We now use UPET and PET-MAD-S 1.6 to find out at what biaxial strain in the (10-10) plane the volume per atom of Zr5CuPb3 (P6_3/mcm) comes to 21.615 Å³, allowing a tolerance of 0.030 Å³. We are limited to a fixed set of settings here, namely -1, -0.5, 0, +0.5 and +1 %, so no other values can be chosen.

Starting at 0 %, we obtain 21.934 Å³. At the moment the value is too high. It helps to recall that stretching a crystal usually gives it more volume. Following this, we choose -0.5 %, and the result is 21.773 Å³.

Fitting a straight line to the last two runs puts the target at about -0.99 %. Running at the nearest available setting, -1 %, we obtain 21.623 Å³. This is near enough to 21.615 Å³, so we stop after three runs.